# Search over biaxial strain in the (0001) plane for a chosen strain normal to the plane of In2CuSnO6 (P-6m2)

The strain normal to the plane of In2CuSnO6 (P-6m2) was to be brought to 1.016 %, within 0.100 %, by choosing the biaxial strain in the (0001) plane. Each run used r2SCAN in VASP 6.6.1. Runs were possible only at -1, -0.5, +0.5 and +1 %.

Run 1 was made at +0.5 % and gave -0.521 %. The value so far was too low. Since a crystal that is stretched in a plane usually gets thinner across it, the next run used -1 %, which gave 1.081 %. This was within the tolerance, and the search for 1.016 % ended after two runs.